I looked for the share of Nb replaced by Zr at which the density of states near the Fermi level of Nb2W2Mo (Cm) reaches 0.668 states/eV per atom, within 0.007 states/eV per atom, by calculating it with r2SCAN in VASP. Only 0, 10, 16.67 and 25 % can be used as settings.

At 10 %, the first calculation yields 0.567 states/eV per atom. The result falls short of the target, but from one run I cannot tell whether to increase or decrease the setting. A second run at 0 % gives 0.533 states/eV per atom. That moved the result away from the target, so the next run was on the other side, at 16.67 %. It yields 0.634 states/eV per atom. A straight line through the last two runs reaches the target at about 22.3 %. The nearest available setting is 25 %, which gives 0.672 states/eV per atom. The value is within the tolerance, so the search was complete after four runs.